Density of Al4SbAsP2 (Pmm2) as a function of pressure

The target is a density of 3.465 g/cm³ for Al4SbAsP2 (Pmm2), within 0.020 g/cm³. I varied the pressure and calculated each setting with PBEsol in VASP 6.6.1. At the moment the only settings I can compute are 0, 2, 4 and 8 GPa.

I started at 0 GPa. That gives 3.301 g/cm³. Right now the value is too low. Since pressure raises the density, I moved to 4 GPa. The value there is 3.469 g/cm³. This one is within the tolerance. The search is finished. An interpolation between the runs places exactly 3.465 g/cm³ near 3.90 GPa.